Biaxial strain in the (0001) plane and the mean nearest-neighbour distance of Al3As2P (P3m1)

Target: a mean nearest-neighbour distance of 2.4121 Å ± 0.0008 Å for Al3As2P (P3m1), by adjusting the biaxial strain in the (0001) plane. Calculations: PBE+D3(BJ), CP2K. Runs are only possible at the settings -0.5, 0, +0.5 and +1 %.

Starting at -0.5 %, the result is 2.4016 Å. The value so far is too low. Since stretching a crystal usually moves its atoms apart, the next setting is 0 %, which gives 2.4069 Å. A straight line through the last two runs reaches the target at about +0.49 %. The nearest available setting is +0.5 %, which gives 2.4122 Å. With this result inside the tolerance, the search is complete.